I looked for the biaxial strain in the plane normal to [001] at which the pressure of Ti (P6/mmm) hits -3.3 GPa (tolerance 0.6 GPa), using PBE in the unnamed code. Runs are only available at -3.15, -0.94, +2.05, +3.32, +3.52 and +4.21 %.

First run at +4.21 %, result -5.9 GPa. So far the result is too low. Because stretching a crystal lowers the pressure in it, the setting moves to +2.05 %, which gives -3.2 GPa. That is within the tolerance, so the search stops here. Interpolated, the exact value -3.3 GPa falls at about +2.130 %.